Screening crystals of space group Fd-3m that contain oxygen for a required lattice parameter a

Target: a lattice parameter a of 7.46 Å, within 0.09 Å. Candidates: 11 crystals of space group Fd-3m that contain oxygen. Method: MACE-MPA-0 in MACE, one crystal per run.

The table below gives the known mean atomic mass of each candidate.

| candidate | mean atomic mass (u) |
|---|---|
| Ta2Ge2O7 | 56.29 |
| TaTlO3 | 86.67 |
| LiTaO3 | 47.18 |
| CdNiO2 | 50.78 |
| Zn3O4 | 37.16 |
| SiO2 | 20.03 |
| CsTe2O6 | 53.79 |
| Cd2Bi2O7 | 68.62 |
| Lu2Si2O7 | 47.10 |
| Sn2Sb2O7 | 53.90 |
| Y2Ge2O7 | 39.55 |

In earlier results for crystals of space group Fd-3m that contain oxygen, candidates with a higher mean atomic mass mostly showed a larger lattice parameter a. That trend guides the selection here.

Run 1: CdNiO2, giving 9.01 Å. To bring the value down toward the target, we try a lower mean atomic mass. Zn3O4, at 37.16 u, gives 8.53 Å. That is above the target, so the next candidate should have a lower mean atomic mass: SiO2, whose mean atomic mass is 20.03 u. It gives 7.46 Å. This crystal falls within the tolerance of the target, so the search ends with it.